At which share of Ge replaced by Sn does the lattice parameter a of SiGe (zinc blende) come to 5.548 Å, within 0.020 Å? This was determined from PET-OMAD-S calculations in UPET. Within this study, runs can be made at 0, 25, 50, 75 and 100 % and at no other setting.

At 75 %, the initial calculation yields 5.880 Å. Being too high, the result alone does not indicate the way to go, so we tried 100 % next and obtained 5.993 Å. From a straight line through the two most recent points, the target lies at roughly 2 %. At 0 %, the closest setting available, we obtain 5.536 Å. The result agrees with the target of 5.548 Å within the tolerance, so the search stopped here.